Among 10 crystals of four elements, we look for a mean nearest-neighbour distance of 2.614 Å, within 0.030 Å. Calculations with PET-OMAD-S in UPET 0.3.1 test the candidates one after another. Each candidate comes with a known mean atomic mass:

\begin{tabular}{lr}
\hline
candidate & mean atomic mass (u) \\
\hline
GaB2AsN2 (P3m1) & 32.38 \\
Zn2PbSbP (P4mm) & 98.14 \\
PdPtBiSb (P3m1) & 158.06 \\
Al3SbAs3P (Pm) & 57.31 \\
MgZnP2C2 (Pmm2) & 29.28 \\
Ba2TiTaO6 (Fm-3m) & 59.95 \\
CsLu2AsC (P4mm) & 113.96 \\
In3B3As2P4 (Cm) & 54.22 \\
MgHg3Te2S2 (P3m1) & 118.17 \\
K2NaRhF6 (Fm-3m) & 31.81 \\
\hline
\end{tabular}

We can use a trend here. Earlier results for crystals of four elements show that the mean nearest-neighbour distance is mostly larger where the mean atomic mass is higher. This points to the next candidate.

The first candidate is PdPtBiSb. Its mean nearest-neighbour distance comes out at 2.753 Å.

That is too high. So a crystal with a lower mean atomic mass comes next: MgHg3Te2S2, whose mean atomic mass is 118.17 u. It gives 2.607 Å.

The result matches 2.614 Å within the tolerance. The search among the crystals stops here.